For WC (WC type), the strain along [0001] under uniaxial stress that gives a transverse strain of 0.251 %, within 0.050 %, is sought with PBEsol calculations in the unnamed code. The search is limited to runs at -2.4, -1.2, +1.2 and +2.4 %.

The first run, at +2.4 %, gives −0.426 %.

The value so far is too low. Since a crystal that is stretched in one direction usually shrinks across it, the next run uses −1.2 %, which gives 0.229 %. That meets the target of 0.251 % within tolerance. The search stops here, after two runs.